This search looks for the pressure at which the volume per atom of LiNbNCl (P-6m2) comes to 11.943 Å³, to within 0.080 Å³. PET-OMat-S calculations, run in UPET. We can compute at 0, 3, 6, 9 and 12 GPa, and at no setting in between.

The first calculation, at 3 GPa, returns 12.988 Å³. Current result: too high. Because pressure lowers the volume per atom, 9 GPa is the setting to try next. The run gives 12.239 Å³.

Drawing a line through the last two results gives about 11.4 GPa. At 12 GPa the result is 11.944 Å³. The target is met within tolerance after three runs. No further runs.